Which of 11 crystals of 5 elements has a Debye temperature of 290 K, within 8 K? The Debye temperature is calculated with PET-MAD-S 1.6 in UPET 0.3.1, one candidate at a time.

The volume per atom of each candidate, known from earlier calculations, is listed below.

```
candidate       structure  volume per atom (Å³)
ZnCdSnPbAs4           I-4                27.483
Li2ZnGeTe2Se2          P1                26.476
Al2GaIn2Sb3As2         Pm                28.744
Li2SeC2SN2             Pm                21.895
AlGa2Cd3Bi3Te3         Cc                33.680
AlGaInSb2P         C222_1                27.744
Mg2ZnCd2HgTe6          C2                33.514
HfTiWMoSi4           Pmm2                15.432
ZnCd3TeSe2S            Pm                27.691
Ba2Cd2BiAsF2       P2_1/m                25.137
Al5GaSbAs3P2           Cm                23.095
```

For crystals of 5 elements, earlier results link a larger volume per atom to a lower Debye temperature in most cases. The choice follows this rule.

1. The first candidate is ZnCd3TeSe2S, with a Debye temperature of 202 K.
2. The value lies below the target, so Li2SeC2SN2 is chosen for its smaller volume per atom, 21.895 Å³. It yields 213 K.
3. The result lies below the target, so HfTiWMoSi4 is tried next, as its volume per atom is smaller (15.432 Å³). It gives 380 K.

The three runs ended without a result for 290 K. No untried candidate has a volume per atom between 15.432 Å³ and 21.895 Å³, the range in which the results and the search rule place the wanted crystal. The closest was Li2SeC2SN2, with 213 K.